The question: at which share of Tl replaced by Ag does the volume per atom of MgTl (CsCl type) reach 19.1 Å³, within 0.3 Å³? Calculations with PBEsol in Quantum ESPRESSO answer it. Runs are available only at 0, 25, 75 and 100 %.

We begin at 0 %. The result is 23.7 Å³.

The search starts at the edge of the range of settings. That first value is already too high. So every remaining candidate lies on one side. Next comes 75 %. The result is 18.9 Å³.

The target was 19.1 Å³. This result lies within the tolerance, so we stop after two runs.

To hit exactly 19.1 Å³, interpolation suggests a setting of about 71.9 %.